## Screening crystals of three elements for a target volume per atom

Which of 13 crystals of three elements has a volume per atom of 16.5 Å³? A deviation of up to 1.0 Å³ is accepted. The volume per atom is computed with PBE in VASP 6.6.1, for one crystal after another.

Each candidate's mean atomic mass is available before the search starts. The values are as follows.

```
candidate	structure	mean atomic mass (u)
Al2W2O	P4/mmm	87.5
Ta2NbO3	P6/mmm	83.8
TaNbSb3	cubic perovskite	127.8
MoBrF3	cubic perovskite	46.6
Y3BO4	Pm-3m	42.7
Mg2CdS3	P-3m1	42.9
Be3Te2S	P4/mmm	52.4
SiTe4H	R-3m	89.9
Mg2SnO4	Imma	33.0
Sr3Ta2O	P6/mmm	106.8
SbSeBr3	Cmmm	88.1
Mg2Zn3O	P6/mmm	43.5
LuCd3O2	P6/mmm	90.7
```

In earlier results for crystals of three elements, the mean atomic mass and the volume per atom mostly rise together. Candidates with a higher mean atomic mass are therefore expected to have a larger volume per atom. This guides the choice.

Candidate one is MoBrF3. It yields 19.2 Å³. Since the value is too high, the next crystal needs a lower mean atomic mass. Y3BO4 has a mean atomic mass of 42.7 u. Its calculated value is 14.8 Å³. The result lies below the target. The search moves to a higher mean atomic mass. The next candidate is Mg2Zn3O, with 43.5 u. It yields 16.3 Å³. This crystal is the one that was looked for. The search ends here.